Matching a target shear modulus within a set of crystals of three elements

Among 13 crystals of three elements, one with a shear modulus of 43.6 GPa ± 4.0 GPa is sought. Each candidate is calculated in turn, using rigid-ion Morse in LAMMPS 22 Jul 2025. The volume per atom of each candidate is known from earlier calculations:

| candidate | structure | volume per atom (Å³) |
|---|---|---|
| SnSiO4 | C2 | 19.9 |
| BaSr5O6 | P-62m | 17.8 |
| Ba2MnO3 | C2/c | 18.3 |
| Sc2ZrO5 | Cmc2_1 | 13.7 |
| Ba2TiO4 | I4/mmm | 15.3 |
| ZnSiO3 | Pnma | 8.6 |
| Ti3SnO8 | C222 | 11.9 |
| Mg2GeO4 | I-42d | 12.4 |
| SiGeO4 | I-4m2 | 9.6 |
| Al2SiO5 | C2/c | 8.5 |
| Zr2GeO6 | P-3m1 | 10.4 |
| MgAl2O4 | Imma | 9.1 |
| MgZn4O5 | Cm | 11.7 |

Among crystals of three elements, a larger volume per atom mostly goes with a lower shear modulus, according to earlier results. The search uses this.

Candidate 1, Ba2MnO3: shear modulus 27.3 GPa.

Below target. Ba2TiO4, whose volume per atom is smaller at 15.3 Å³, gives 44.9 GPa.

This crystal is the one sought. Search complete.